Here the task is to find which biaxial strain in the (010) plane gives Ti2NbWO8 (P2/m) an in-plane stress of -7.33 GPa, within 0.70 GPa, and PBE calculations in SIESTA 5.4.2 do the work. Keep in mind, though, that runs are possible at -2, -1, +1 and +2 % and nowhere in between.

First we try -1 %. That gives -3.70 GPa.

What we have so far is too high. Physics helps here: more stretching needs more tensile stress. Following that, the next setting is -2 %, and it gives -7.37 GPa.

That result is within the tolerance, and the search ends.